Screening crystals of space group Immm by effective electron mass

Among 13 crystals of space group Immm, which one has an effective electron mass of 0.61 mₑ, to within 0.02 mₑ? Each candidate is calculated in turn with PBE, using VASP 6.6.1. Earlier calculations have already provided the band gap for all the candidates, which are listed here.

```
candidate   band gap (eV)
Hf2GeSnO8            1.87
YSc2Al2N5            0.58
Sc2BiN3              0.51
ZrHf3O8              3.72
MgZn3F8              3.98
Li2Ag2SO             1.15
La3Ge2N3O4           0.30
La3Sn2N3O4           1.13
La3Si2N3O4           1.02
LiC                  3.30
Sc4InN5              0.60
Zr3GeO8              2.08
Lu2In3N5             0.36
```

To guide the choice, we rely on earlier results for crystals of space group Immm: where the band gap is larger, the effective electron mass is mostly larger as well.

First, Hf2GeSnO8 is calculated, giving an effective electron mass of 0.32 mₑ. Too low. A larger band gap should help, so LiC is next, with a band gap of 3.30 eV. It gives 0.60 mₑ. This crystal meets the requirement, so no further candidates need to be checked.